Which of 12 sheets that contain gallium comes to a minimum direct gap of 1.859 eV, within 0.040 eV? Calculations with LDA in GPAW, made one candidate at a time, answer this. Earlier calculations provide the following values of the mean nearest-neighbour distance for the candidates.

```json
[
  {"candidate": "GaSe", "form": "parallel, Se over Se", "mean nearest-neighbour distance (Å)": 2.428},
  {"candidate": "GaBCO", "form": "single layer", "mean nearest-neighbour distance (Å)": 1.758},
  {"candidate": "GaInTe2", "form": "parallel, Te over a hollow", "mean nearest-neighbour distance (Å)": 2.644},
  {"candidate": "GaGeTe", "form": "single layer", "mean nearest-neighbour distance (Å)": 2.486},
  {"candidate": "GaInTeSe", "form": "single layer", "mean nearest-neighbour distance (Å)": 2.595},
  {"candidate": "GaTlSeS", "form": "single layer", "mean nearest-neighbour distance (Å)": 2.492},
  {"candidate": "GaS", "form": "4 layers", "mean nearest-neighbour distance (Å)": 2.326},
  {"candidate": "Ga2SeS", "form": "parallel, S over Se", "mean nearest-neighbour distance (Å)": 2.383},
  {"candidate": "GaTe", "form": "3 layers", "mean nearest-neighbour distance (Å)": 2.525},
  {"candidate": "GaP", "form": "single layer", "mean nearest-neighbour distance (Å)": 2.244},
  {"candidate": "GaSBr", "form": "single layer", "mean nearest-neighbour distance (Å)": 2.435},
  {"candidate": "GaInSe2", "form": "parallel, Se over Ga", "mean nearest-neighbour distance (Å)": 2.529}
]
```

The choice was guided by earlier results for sheets that contain gallium, in which a larger mean nearest-neighbour distance mostly came with a smaller minimum direct gap.

A first calculation for Ga2SeS gave 2.003 eV. As the result was above the target, the next candidate needed a larger mean nearest-neighbour distance. GaSBr, with 2.435 Å, gave 1.398 eV. With the result too low, a smaller mean nearest-neighbour distance was called for, and GaSe (2.428 Å) came next, giving 1.834 eV. Its value matches the target of 1.859 eV within the tolerance, so this is the crystal I was looking for.